Calculations with UPET at the PET-MAD-S 1.6 level were carried out candidate by candidate to find which of 10 crystals of space group R-3m that contain gold has a bulk modulus of 104.98 GPa within 2.00 GPa.

From earlier calculations, the formation energy is available for all candidates. These values are listed below.

| candidate | formation energy (eV/atom) |
|---|---|
| AuPt | 0.0279 |
| CuAuSn | 0.0197 |
| Ag3Au2 | −0.0399 |
| CuAu6 | 0.0024 |
| AlGaAu | −0.3518 |
| Li7Au2N3 | −0.3977 |
| Rb2KAu3Sb2 | −0.5257 |
| LiAu4 | −0.1998 |
| AuSn | −0.0452 |
| In4AuIr | −0.3239 |

In earlier results for crystals of space group R-3m that contain gold, crystals with a higher formation energy mostly had a higher bulk modulus as well, which guides the selection here. We began with AuSn, whose bulk modulus comes out as 66.21 GPa. The value lies below the target, and the next candidate, AuPt, has a higher formation energy of 0.0279 eV/atom. It yields 182.74 GPa. A linear estimate from the last two results places the target near a formation energy of −0.0209 eV/atom. The closest remaining candidate is Ag3Au2, with −0.0399 eV/atom. It gives 106.07 GPa. This crystal is therefore the one that was looked for, and the search ends after three runs.